We searched among 12 crystals that contain niobium for one with a minimum direct gap of 0.42 eV, within 0.10 eV, calculating the minimum direct gap of one candidate at a time with PBE in GPAW 26.7.0. Earlier calculations had given the formation energy for every candidate. These values are collected in the following table.

```
candidate    structure  formation energy (eV/atom)
K2TaNbO6           R3m                      -2.591
Cs2TaNbO6        Fm-3m                      -2.297
NbSbTe5             Pm                       0.063
NbCu3S4          P-43m                      -0.632
Na3NbH6O7           R3                      -1.594
NbAlSn2O6       P4/mmm                      -2.035
NbBrO2          P4/mmm                      -2.020
NbTlC2          P6_3mc                       0.802
Cs4NbAlBr12       R-3m                      -1.492
YNbO4           Pmc2_1                      -3.040
NbGeAsO6          P312                      -1.620
NaNbO3          P4/mbm                      -2.514
```

For crystals that contain niobium, earlier results indicated that a higher formation energy mostly went with a smaller minimum direct gap. We used this to choose among the candidates. The search started with Na3NbH6O7. Its minimum direct gap was 4.80 eV. Being too high, the result led to the choice of NbTlC2, a crystal with a higher formation energy of 0.802 eV/atom, which yielded 0.48 eV. The value was close enough to 0.42 eV, and the search stopped with this crystal.